# Finding the biaxial strain in the (11-20) plane that gives TiB2 (P6/mmm) a chosen volume per atom

For TiB2 (P6/mmm), we search for the biaxial strain in the (11-20) plane that brings the volume per atom to 8.408 Å³, accepting any result within 0.020 Å³. All runs use PBEsol in CP2K 2026.2. Runs are available at -3, -2, -1 and 0 % and at no other settings.

Starting at -2 %, we get a result of 8.117 Å³. The value obtained so far is too low. Since stretching a crystal usually gives it more volume, the next run uses 0 %, which gives 8.405 Å³. That is within the tolerance, and the search stops here, after two runs in total.